## Searching crystals of four elements for a target Young's modulus

Which of 10 crystals of four elements has a Young's modulus of 57.3 GPa, within 8.0 GPa? Young's modulus is calculated one candidate at a time with PET-MAD-S 1.6 in UPET 0.3.1. From earlier calculations, the candidates have the following volumes per atom.

| candidate | volume per atom (Å³) |
|---|---|
| Cs2Rb2Se3S3 (Cm) | 34.55 |
| AlGa2SbAs2 (I-4m2) | 24.78 |
| MgAlSe2I (P2/m) | 27.69 |
| Al4Ga2AsN5 (Cm) | 12.21 |
| Ti2NbRu4Mo (Pmmm) | 14.95 |
| Ba2ZnWS6 (Fm-3m) | 22.67 |
| ZnSnSeS (P4/mmm) | 21.73 |
| NbVSiC (R3m) | 12.76 |
| WMoPb2O8 (I-4) | 14.94 |
| ZrMoSi3Ge (Amm2) | 15.09 |

Earlier results for crystals of four elements show that those with a larger volume per atom mostly have a lower Young's modulus. This guides the choice.

The first candidate, AlGa2SbAs2, gives 93.8 GPa.

The result is too high, so MgAlSe2I follows, its volume per atom larger at 27.69 Å³. Result 49.5 GPa.

That meets the target. The search ends with this crystal after two runs.